We search 9 crystals of three elements for one with a minimum direct gap of 1.955 eV to within 0.100 eV, computing each candidate in turn with rev-vdW-DF2 in VASP. The structures used here were obtained from an earlier relaxation with r2SCAN.

Known values of mean atomic mass for the candidates are as follows.

```
candidate         structure  mean atomic mass (u)
HfGeO4                 P321                 52.52
SrSnS2               P2_1/c                 67.61
InPO4                P3_121                 34.96
Ga3AlAs4               P3m1                 66.98
ZnSn2O3                C2/m                 58.47
CdPbSe2              P6_3mc                119.39
CaHfO3     cubic perovskite                 53.31
KNaTe                  Pnma                 63.23
ZnGe2O3                C2/m                 43.11
```

The choice of the next candidate follows a trend seen in earlier results for crystals of three elements: a higher mean atomic mass mostly accompanies a smaller minimum direct gap.

For HfGeO4, the first candidate, the minimum direct gap comes out as 3.843 eV.

Too high: the next candidate needs a higher mean atomic mass. SrSnS2, at 67.61 u, yields 1.417 eV.

Linear estimation gives a mean atomic mass of about 64.26 u for the target. Among the candidates left, KNaTe lies nearest at 63.23 u, and its result is 1.954 eV.

After three runs, KNaTe satisfies the target with a value of 1.954 eV.